Using MS2 in GPAW, we searched among 8 crystals that contain hafnium for one whose Fermi velocity is 6.613 ×10⁵ m/s, allowing a deviation of 0.200 ×10⁵ m/s, and calculated the candidates one by one. Structural relaxation had already been carried out with PBEsol before these values were calculated. The table below gives the mean atomic mass of each candidate, which was known before the search began.

| candidate | mean atomic mass (u) |
|---|---|
| HfN (rock salt) | 96.25 |
| HfInRh2 (Heusler) | 124.78 |
| ZrHf (WC type) | 134.86 |
| HfAl (WC type) | 102.74 |
| HfInAg2 (Heusler) | 127.26 |
| HfCrN2 (P4/mmm) | 64.62 |
| Hf2GeSn (R3m) | 137.08 |
| HfInCu2 (Heusler) | 105.10 |

Earlier results for crystals that contain hafnium show that those with a higher mean atomic mass mostly have a lower Fermi velocity, and this was used to guide the choice of candidates.

1. A first calculation, for HfInRh2, yielded a Fermi velocity of 3.311 ×10⁵ m/s.
2. This is too low, so we turned next to a crystal with a lower mean atomic mass, namely HfAl, whose mean atomic mass is 102.74 u. It gave 3.770 ×10⁵ m/s.
3. Since the value lay below the target, the next candidate was HfCrN2, which has a lower mean atomic mass of 64.62 u, and its calculation returned 6.476 ×10⁵ m/s.

With this result the sought crystal had been found, and no further candidates were examined.